This section looks for the pressure that gives Sr2TiSnO6 (P4/mmm) a lattice parameter a of 5.5871 Å, within 0.0040 Å. All runs use PBEsol in GPAW. Calculations are available only at 0, 3, 6 and 9 GPa.

A first calculation at 9 GPa yields 5.5325 Å. A result that is too low calls for a change of setting. The change is chosen because pressure usually shortens the lattice parameters. 6 GPa is taken next. It yields 5.5592 Å. A linear estimate from the last two runs puts the target near 2.9 GPa. The closest setting that can be used is 3 GPa. The run there gives 5.5879 Å. The target of 5.5871 Å is reached within the tolerance. The search ends after three runs.